Finding the biaxial strain in its plane that gives PtSe2 (single layer) a target ionisation energy

We ask at which biaxial strain in its plane the ionisation energy of PtSe2 (single layer) reaches 5.62 eV, within 0.02 eV. We answer this with PBEsol calculations in Quantum ESPRESSO. Calculations are available only at 0, +1.2, +2.4 and +4.8 %.

The initial setting is 0 %. It yields 5.73 eV. At the edge of the available range, the first setting gives a value above the target. The search is thus restricted to one side. Setting +2.4 % is tried next and yields 5.67 eV. A linear estimate places the target near +4.4 %. The closest available setting is +4.8 %. The run gives 5.59 eV. No available setting meets the target. The neighbouring settings +2.4 % and +4.8 % bracket 5.62 eV, but both miss the tolerance. +4.8 % comes closest and gives 5.59 eV. A straight line between the two results crosses the target near +3.9 %.